Here the aim is to adjust the pressure until the change in volume per atom of LuTaO4 (P-4m2) comes within 0.20 % of −1.85 %. Each run is a calculation with PET-OMAD-S in UPET. It should be kept in mind that runs are possible at 1.5, 3, 4.5 and 6 GPa and at no other settings.

A first calculation is made at 4.5 GPa. The result is −3.34 %. This is too low. Since a single run does not tell us in which direction to go, we make a second run at 1.5 GPa, which gives −0.85 %.

If we draw a straight line through the last two runs, it meets the target at roughly 2.7 GPa. We therefore take the nearest available setting, 3 GPa, and obtain −1.78 %. Since this value is close enough to the target of −1.85 %, the search is complete. It took three runs.